The question here is at which pressure the band gap of W2SeS3 (P3m1) reaches 0.58 eV, within 0.01 eV. I answered it with LDA calculations in Elk 10.4.9. The relaxation of the structures was done separately, with PBE+D3(BJ), before these calculations. Keep in mind that we can run it at 0, 1.5, 3 and 4.5 GPa, and at no other setting.

The first run, at 0 GPa, gave 0.75 eV.
Next comes 3 GPa, with a result of 0.58 eV. The reason for this choice is that the first run, at an end of the available settings, gave a value that was too high, which leaves only one side open.
This result is close enough to 0.58 eV, so no further runs are needed. The search took two runs in total.